Using MACE with MACE-MPA-0, the Debye temperature is calculated for one candidate at a time, to find which of 12 crystals of space group Cmmm has a value of 614.0 K, within 10.0 K. The following table gives the mean atomic mass of all candidates, which is known beforehand.

| candidate | mean atomic mass (u) |
|---|---|
| YTaO4 | 56 |
| HfSiO4 | 45 |
| TaW | 182 |
| ZrGeO4 | 38 |
| Zr3VN4 | 48 |
| NaLiTa2Se6 | 87 |
| SiGeSn2O8 | 39 |
| Fe4PdRu | 72 |
| CoW7 | 168 |
| LuNbO4 | 55 |
| ZrHf2VN4 | 69 |
| NaLiTa2O6 | 49 |

Among crystals of space group Cmmm, the Debye temperature has mostly been found to decrease as the mean atomic mass becomes higher in earlier results, so this helped decide which candidate to try next.

The first candidate is CoW7, and its Debye temperature comes out as 335.0 K. The value is too low. The next choice is therefore Fe4PdRu, which has a lower mean atomic mass of 72 u, and its result is 333.3 K. The result for Fe4PdRu does not follow the rule of thumb and lies further from the target. This means that other things besides the mean atomic mass play a part, and the search goes on. Since the result is below the target, a crystal with a lower mean atomic mass is chosen next. This is ZrGeO4, whose mean atomic mass is 38 u, and it gives 617.0 K. This result is close enough to the target of 614.0 K, so the search ends with this crystal after three runs.